Calculations with PBEsol in the unnamed plane-wave code are used to find a suitable biaxial strain in the (0001) plane for Y2C (R-3m). The target is a density of 4.865 g/cm³. The tolerance is 0.010 g/cm³. Only the settings -3, -2, -1 and 0 % are available for runs.

At -3 %, the first run gives 4.945 g/cm³. The current value is too high. It is known that stretching a crystal usually lowers its density. The search therefore moves to -1 %, which gives 4.787 g/cm³. Fitting a straight line to the last two runs gives an estimate of -2.0 %. The run is made at -2 %, the nearest available setting. The result is 4.865 g/cm³. This meets the tolerance. The workflow ends the search.